CoPdO2 (R-3m): setting the density of states near the Fermi level by share of Co replaced by Cu

Goal: find the share of Co replaced by Cu at which CoPdO2 (R-3m) has a density of states near the Fermi level of 0.504 states/eV per atom within 0.020 states/eV per atom, using PBEsol calculations in Quantum ESPRESSO 7.5. Sampling is restricted to 0, 25, 50, 75 and 100 %, with nothing in between.

The search begins at 100 %, with a result of 0.767 states/eV per atom. With the first run at a limit of the range and its value too high, the remaining choices all lie on one side. The run at 50 % yields 0.620 states/eV per atom. Drawing a straight line through the last two points puts the target near 11 %, so 0 % comes next and gives 0.301 states/eV per atom. From the last two results, a straight line suggests roughly 32 %. The nearest choice is 25 %, which gives 0.494 states/eV per atom. This falls within the tolerance, so the search for 0.504 states/eV per atom ends with four runs.

All runs described above are listed below in the order in which they were made.

```
share replaced (%)  DOS within 0.4 eV of the Fermi level (states/eV per atom)
100                                                                     0.767
50                                                                      0.620
0                                                                       0.301
25                                                                      0.494
```